We look for the pressure that brings the band gap of W3MoS8 (Imm2) to 0.920 eV, with a tolerance of 0.020 eV. Each run uses rev-vdW-DF2 in Quantum ESPRESSO. Only the settings 0, 2, 4 and 8 GPa are available for runs.

You start at 2 GPa and obtain 0.773 eV. The value is below the target. A single run gives no direction, so you try 0 GPa next and get 0.911 eV. The value is within the tolerance, and the search ends after two runs.